Using PBEsol in VASP 6.6.1, we searched for the pressure at which GeBi2Te2S2 (I-4m2) has a lattice parameter a of 5.734 Å, within 0.010 Å. Only 0, 2, 4, 6 and 8 GPa are available as settings for the runs.

The first run, at 0 GPa, gives 5.912 Å. It is known that pressure usually shortens the lattice parameters. The result so far was too high, so the next setting was 4 GPa. This gave 5.785 Å. From a straight line through the last two results, the target lies at about 5.6 GPa. At 6 GPa, the closest setting, the value is 5.732 Å. This is within the tolerance, and the search ends.

The table summarizes the runs described above in chronological order.

```
pressure (GPa)  a (Å)
0               5.912
4               5.785
6               5.732
```